Question: at which biaxial strain in the (0001) plane does the density of Ge (P6_3/mmc) come to 5.259 g/cm³, within 0.010 g/cm³? I answer it with LDA calculations in CP2K 2026.2. I can only run the calculation at 0, +1, +2 and +3 %.

First run, at 0 %: 5.531 g/cm³. Current result: too high. Because stretching a crystal usually lowers its density, the next setting is +1 %. It gives 5.440 g/cm³. A linear estimate gives about +3.0 %. I take +3 %, the nearest setting, and get 5.265 g/cm³. This result is within the tolerance, so no further runs are needed.